For Sc4AlN5 (R-3m), the biaxial strain in the (0001) plane is sought at which a mean nearest-neighbour distance of 2.191 Å is obtained, with a tolerance of 0.002 Å. All runs were carried out with r2SCAN in VASP. Runs can be carried out at -1, 0, +1 and +2 % and at no other settings.

At 0 %, a value of 2.202 Å is obtained. Because stretching a crystal usually moves its atoms apart, and the current value is too high, the search was moved to -1 %. There, 2.190 Å was obtained. The result therefore agrees with the target of 2.191 Å within the tolerance, so no further runs were made. In total, two runs were required.